Goal: among 15 crystals that contain cobalt, find one with a mean nearest-neighbour distance of 1.945 Å, within 0.030 Å. Mean nearest-neighbour distance is calculated one candidate at a time with revTPSS in VASP.

Candidates with their known mean atomic mass:

| candidate | structure | mean atomic mass (u) |
|---|---|---|
| CoPt | R-3m | 127.0 |
| Nb4Co4SiGe3 | P-43m | 71.1 |
| Fe2CoPb | F-43m | 94.5 |
| FeCo | CsCl type | 57.4 |
| TiCoSb | half-Heusler | 76.2 |
| HfCo2 | cubic Laves | 98.8 |
| LiCoO2 | R-3m | 24.5 |
| CoS | NiAs type | 45.5 |
| Nb3Co3Ru5Mo | Pmm2 | 88.1 |
| TaCo2 | cubic Laves | 99.6 |
| CoMo | CsCl type | 77.4 |
| CoNiRu | Cm | 72.9 |
| CoPd | WC type | 82.7 |
| GaFe2Co | F-43m | 60.1 |
| Fe2CoNiB4 | Pm | 34.1 |

Earlier results for crystals that contain cobalt show that a higher mean atomic mass mostly comes with a larger mean nearest-neighbour distance. This guides the choice of candidate. GaFe2Co is run first and gives 2.444 Å. This is too high, so a crystal with a lower mean atomic mass comes next: LiCoO2, whose mean atomic mass is 24.5 u. It gives 1.964 Å. This crystal is the one the search was looking for.